For La2Ti2O7 (Fd-3m), a transverse strain of 1.180 % is targeted, with a tolerance of 0.100 %. The strain along [110] under uniaxial stress is varied, and each setting is calculated with PET-OMAD-S in UPET 0.3.1. The available runs cover the settings -3, -1.5, +1.5 and +3 %. No other setting can be run.

Starting at +3 %, the calculation returns -0.791 %. The value obtained so far was too low. It is known that a crystal that is stretched in one direction usually shrinks across it. The next run therefore used -1.5 %, on the side this points to. It gave 0.574 %.

Following a straight line through the two latest results, the target should lie near -3.5 %. The run is made at -3 % and yields 1.244 %. With 1.244 % at -3 %, the target is reached. This took three runs.